The aim was to find which of 13 sheets that contain indium had an interlayer binding energy of 0.291 J/m², within 0.008 J/m². The interlayer binding energy was calculated with PBE+D3(BJ) in GPAW 26.7.0 for one candidate at a time.

Previously calculated values of the layer spacing for the candidates were as follows.

```
candidate                           form  layer spacing (Å)
GaInS2               parallel, S over In               7.90
InBiPBr           turned 180°, Bi over P               8.00
In2SeS            turned 180°, S over In               8.26
YInCl2           turned 180°, Cl over Cl               9.55
GaInTe2          turned 180°, Te over In               8.59
InPN2                parallel, N over In               7.20
ScInTe2S             parallel, S over Te              10.20
In2Te3           turned 180°, Te over Te              10.90
InSbTeSe2  parallel, Te over a deeper Se               9.51
GaInSeS              parallel, Se over S               8.73
AlInCdS4              parallel, S over S              13.23
In2TeSe       parallel, Se over a hollow               8.52
In2S3             turned 180°, S over In               8.88
```

In earlier results for sheets that contain indium, crystals whose layer spacing was larger mostly had a lower interlayer binding energy. Candidates were chosen with this in mind. For GaInSeS, the first candidate, the calculated interlayer binding energy was 0.192 J/m². As the value fell short of the target, the next candidate was InPN2, whose layer spacing was smaller at 7.20 Å. The result was 0.369 J/m². A straight line through the last two results put the target at a layer spacing of about 7.87 Å. Of the candidates left, GaInS2 came nearest, at 7.90 Å, and it gave 0.286 J/m². With this result the search was complete, as the crystal met the target.